We look for the share of Sr replaced by Mg that brings the Debye temperature of SrO (rock salt) to 375.71 K, within 10.00 K, using rigid-ion Morse calculations in LAMMPS 22 Jul 2025. Only the settings 0, 25, 50 and 75 % are available for runs.

At 50 % the first run gives 492.51 K. Too high. With one run the direction is unknown, so a second run is made at 75 %. It gives 611.74 K. The last two runs give a linear estimate of about 26 %. At 25 %, the nearest available setting, the result is 419.26 K. The step helped but did not reach the target. A run further on, at 0 %, yields 369.30 K. The target 375.71 K is met within the tolerance, and the search ends. By interpolation, the setting for exactly 375.71 K is about 3.2 %.

The table lists every run, in order of execution.

```
share replaced (%)  elastic Debye temperature (K)
50                                         492.51
75                                         611.74
25                                         419.26
0                                          369.30
```